At which biaxial strain in the (001) plane does the density of AlSb (zinc blende) equal 4.165 g/cm³, within 0.005 g/cm³? PBEsol calculations in the unnamed plane-wave code are used to answer this. Runs are available at -0.8, 0, +0.8 and +1.6 % and at no intermediate or further settings.

Starting at 0 %, the calculated value is 4.232 g/cm³. Because stretching a crystal usually lowers its density, a value that is too high indicates which side to search. The next setting was +1.6 %, and the result was 4.168 g/cm³. This meets the target within the tolerance. The search stops here, with two runs made in total.